We want to find the pressure at which NiSe (NiAs type) has a Fermi velocity of 4.282 ×10⁵ m/s, with a tolerance of 0.010 ×10⁵ m/s. To do this, we run WC calculations in FLEUR MaX-R8.1 at several settings. Before these calculations, the structures had been relaxed with another method, r2SCAN. The calculations can only be run at the following settings: 0, 2.5, 5 and 7.5 GPa.

Our first calculation is at 0 GPa. The result is 4.085 ×10⁵ m/s. We started at the edge of the range of settings. That result was too low, which left only the settings on one side as candidates. Of these, 2.5 GPa came next, with a result of 4.166 ×10⁵ m/s. The last two runs define a straight line, and it meets the target at about 6.1 GPa. Since 5 GPa is the nearest setting we can use, we run there and find 4.235 ×10⁵ m/s. A straight line through the last two runs reaches the target at about 6.7 GPa. The nearest available setting is 7.5 GPa, which gives 4.283 ×10⁵ m/s. This meets the target within the tolerance, and the search stops here. All together, four runs were made.